# Adjustment of pressure to set the band gap of Sc3GaO6 (R3)

At what pressure does the band gap of Sc3GaO6 (R3) equal 4.52 eV to within 0.01 eV? This is determined by PBE calculations in VASP 6.6.1. Before the calculations reported here, each structure was relaxed using LDA. Runs can be performed at 0, 4, 8 and 12 GPa, and at no other setting.

The first run, at 0 GPa, gives 4.47 eV. With 4 GPa, the next run gives 4.53 eV. This setting was chosen because the first run, made at the outermost available setting, gave a value below the target, which leaves settings on one side only. The tolerance is met, and no further runs are needed. The search took two runs.